Screening crystals of four elements for a target formation energy

Among 12 crystals of four elements, we look for one whose formation energy is -1.56 eV/atom, give or take 0.09 eV/atom, using PBEsol in SIESTA to calculate one candidate after another. The following table lists the known mean atomic mass of each candidate.

```
candidate   structure  mean atomic mass (u)
GeSn2Te2S        P3m1                 99.55
LiMg2Mn3O8        R3m                 24.88
ScAl2BiO6       I-42m                 40.39
Ba2VInO6       P4/mmm                 53.64
TiCo2SnO6          R3                 38.04
La2SiGeO7          Cm                 44.59
Sr6BiSbN2       Fm-3m                 88.45
MgZn2Hg2S5       Imm2                 71.65
CdPb2TeSe2       Immm                135.39
Y2PTe2S         P-3m1                 82.67
Al2Ga3InN6         Cm                 38.50
Zr3Nb2WN6        Cmmm                 60.61
```

The search is guided by earlier results for crystals of four elements, in which a higher mean atomic mass usually came with a higher formation energy. For TiCo2SnO6, the first candidate, the result is -1.70 eV/atom. The result is too low. Aiming higher, we pick a candidate with a higher mean atomic mass, namely La2SiGeO7 with 44.59 u, and obtain -2.95 eV/atom. The result for La2SiGeO7 moved away from the target, against the rule of thumb, so mean atomic mass is not all that counts. The search continues. Since the result is too low, the search turns to Sr6BiSbN2, whose mean atomic mass is higher at 88.45 u. Its result is -1.16 eV/atom. A straight line through the last two results puts the target at a mean atomic mass of about 78.65 u. Of the crystals left, Y2PTe2S comes nearest, at 82.67 u, and gives -1.01 eV/atom. Contrary to the rule of thumb, Y2PTe2S lands further from the target, a sign that mean atomic mass alone does not decide the outcome. We go on. Since the result is too high, the search turns to Zr3Nb2WN6, whose mean atomic mass is lower at 60.61 u. Its result is -1.56 eV/atom. This is the crystal the search was looking for, found after five runs.